## Tuning the mean nearest-neighbour distance of Mn3CuAu2Sn2 (Amm2) through the strain along [100] under uniaxial stress

Target: a mean nearest-neighbour distance of 2.8153 Å for Mn3CuAu2Sn2 (Amm2), within 0.0003 Å. The strain along [100] under uniaxial stress is varied in PET-OMat-S runs with UPET. Settings are limited to -1, 0, +1 and +2 %.

Starting at 0 % gives 2.8100 Å.

The value so far is too low. Since stretching a crystal usually moves its atoms apart, the next run uses +2 %, which gives 2.8161 Å.

The target lies between the results at 0 % and +2 %, so the next run is at +1 %, between them: 2.8154 Å.

That is close enough to the target of 2.8153 Å, and the search stops after three runs.